The task is to find the pressure that brings the band gap of ScAlMgO4 (R3m) to 4.56 eV, within 0.01 eV, using PBE in Quantum ESPRESSO 7.5. One thing to keep in mind is that the structures were relaxed beforehand with a different method, PBEsol. Here the choice is fixed in advance: a run is possible at 0, 2, 4 and 8 GPa and at no other setting.

At 0 GPa, the first calculation comes out at 4.41 eV. Look at where we started: an end of the range, and the value was already too low. Only one direction is left, so we go to 2 GPa, which gives 4.49 eV. If the change were linear, the target would be at about 3.7 GPa. Nearest to that is 4 GPa, and the run there gives 4.56 eV. That is within the tolerance, so we stop.

Below is every run from the steps above, kept in the order they happened.

```json
[
  {"pressure (GPa)": 0, "band gap (eV)": 4.41},
  {"pressure (GPa)": 2, "band gap (eV)": 4.49},
  {"pressure (GPa)": 4, "band gap (eV)": 4.56}
]
```